## Search over strain along [100] under uniaxial stress for a target volume per atom in Si11Ge3 (Imm2)

The aim here is to find the strain along [100] under uniaxial stress at which Si11Ge3 (Imm2) has a volume per atom of 20.92 Å³, within 0.03 Å³. The volume per atom was calculated with PBEsol in VASP. Only the settings -1.5, 0, +1.5 and +3 % are accessible in these calculations.

A first run at 0 % gives 20.56 Å³. Our value is too low. We know that stretching a crystal usually gives it more volume, so the next setting to try is +1.5 %, and it yields 20.73 Å³. The linear estimate based on the last two runs is about +3.2 %. At +3 %, the nearest setting available, the result is 20.90 Å³. This is within the tolerance, so the search is complete.

The following table gives the complete list of runs, kept in the order in which they were done.

| strain (%) | volume per atom (Å³) |
|---|---|
| 0 | 20.56 |
| 1.5 | 20.73 |
| 3 | 20.90 |